## Elemental crystals and the search for a wanted density of states near the Fermi level

The task is to find, among 9 elemental crystals, a crystal with a density of states near the Fermi level of 0.46 states/eV per atom within 0.03 states/eV per atom. We use r2SCAN+D4 in VASP 6.6.1 and treat the candidates one by one.

The starting point is the mean nearest-neighbour distance of each candidate, which earlier calculations supply as follows.

| candidate | structure | mean nearest-neighbour distance (Å) |
|---|---|---|
| Bi | Pm-3m | 3.241 |
| Se | Pm-3m | 2.800 |
| K | bcc | 4.603 |
| Bi | R-3m | 3.072 |
| Na | bcc | 3.683 |
| In | Pm-3m | 3.032 |
| Be | hcp | 2.209 |
| Rb | I4_1/amd | 4.721 |
| K | fcc | 4.749 |

Among elemental crystals, a larger mean nearest-neighbour distance mostly goes with a higher density of states near the Fermi level, as earlier results show. The search uses this relation to choose its candidates. The search starts with K (bcc). Its density of states near the Fermi level is 0.70 states/eV per atom. Too high a value calls for a smaller mean nearest-neighbour distance. With 3.683 Å, Na fits, and its calculation yields 0.45 states/eV per atom. The result meets the target of 0.46 states/eV per atom, so this crystal is the one sought.